Uniaxial stress of BaZrO3 (cubic perovskite) as a function of strain along [111] under uniaxial stress

The aim was to find the strain along [111] under uniaxial stress that brings the uniaxial stress of BaZrO3 (cubic perovskite) to 2.094 GPa, within 0.400 GPa. I calculated it with PBEsol in ABINIT. The answer has to come from runs at -2, -1, +1 and +2 %, as I cannot run at any other setting.

A first calculation at -1 % gives -2.244 GPa. So far the value is too low. Since more stretching needs more tensile stress, I moved to +1 %, which gives 2.178 GPa. This is within the tolerance, so I ended the search here.